It is to be found which of 12 crystals that contain phosphorus reaches a minimum direct gap of 1.0 eV to within 0.1 eV. For this, SCAN calculations in GPAW are run on one candidate at a time.

Earlier calculations provide the volume per atom of every candidate, as shown below.

\begin{tabular}{lr}
\hline
candidate & volume per atom (Å³) \\
\hline
GaP (zinc blende) & 20.516 \\
Ga3InP4 (P-43m) & 21.664 \\
In2AsP (P3m1) & 26.801 \\
BeGeP2 (I-42d) & 17.483 \\
GaAlP2 (P2/m) & 20.791 \\
Li3P (P6\_3/mmc) & 14.674 \\
BP (zinc blende) & 11.617 \\
Al2AsP (P3m1) & 21.625 \\
Al2SbP (P-4m2) & 24.482 \\
B2AsP (P3m1) & 12.605 \\
InB3P4 (P-43m) & 14.737 \\
KZnP (P-6m2) & 23.971 \\
\hline
\end{tabular}

The selection is guided by a trend seen in earlier results for crystals that contain phosphorus: where the volume per atom is larger, the minimum direct gap is mostly smaller.

A first calculation was made for BP, giving 3.8 eV. That is too high, so the next candidate should have a larger volume per atom: Al2SbP, with a volume per atom of 24.482 Å³. It gives 1.0 eV. The result matches the target, 1.0 eV, and this crystal is accepted. The search is completed after two runs.